# Tuning the biaxial strain in the (001) plane to reach a chosen band gap in ScGa3O6 (Cm)

Which biaxial strain in the (001) plane brings the band gap of ScGa3O6 (Cm) to 2.869 eV? We accept anything within 0.010 eV. To find out, we run TPSS in VASP. The geometries were fixed in advance. They had been relaxed with r2SCAN. The catch is that runs exist for 0, +1, +2 and +3 % and for nothing in between.

The search begins at 0 %, which gives 2.913 eV. With the extreme setting yielding an excessive value in the first run, the remaining candidates all lie on a single side. The subsequent calculation at +2 % returns 2.774 eV. Use the last two points for a linear estimate. That gives about +0.6 %. The available setting nearest to it is +1 %, with 2.876 eV. That result falls inside the tolerance. The search ends here, with three runs in total.